Finding the biaxial strain in the (001) plane that gives ZrTi3O8 (C2/m) a target minimum direct gap

Calculations with PBE in CP2K 2026.2 are used to find out at which biaxial strain in the (001) plane the minimum direct gap of ZrTi3O8 (C2/m) equals 2.02 eV, to within 0.02 eV. Before these calculations, the structures had been relaxed with a different method, LDA. The set of settings for which runs can be carried out is fixed to -2, -1, 0, +1 and +2 %.

A first run is made at 0 %. It gives 1.96 eV.
The result lies below the target. With only one run, the direction is not yet known, so the next run is placed at +2 %. It gives 1.90 eV.
The last two results define a straight line that reaches the target at about −2.0 %. Since the closest setting available is −2 %, the next run uses it and gives 2.18 eV.
The target falls between the results for −2 % and 0 %, so a setting between them is chosen next: −1 %, which gives 2.05 eV.
The target of 2.02 eV lies between the results for −1 % and 0 %, which are neighbouring settings, but neither result is within the tolerance. The closest is −1 %, with 2.05 eV. A straight line between the two results reaches the target at about −0.7 %.